## Tuning the birefringence of BaAl2O4 (P6_322) by share of Al replaced by Ga

Calculations with PBEsol, carried out in the unnamed code, are used to find the share of Al replaced by Ga that brings the birefringence of BaAl2O4 (P6_322) to -0.0131, within 0.0010. Of all possible settings, only 25, 50, 75 and 100 % are covered by calculations.

At 50 %, the starting point, the result is -0.0064. This is too high. A single run does not show which way to go, so a second run is made at 100 %. It gives -0.0174. A straight line through the last two runs reaches the target at about 80 %. The nearest available setting is 75 %, which gives -0.0134. That result meets the target of -0.0131 within the tolerance, so no further runs are needed.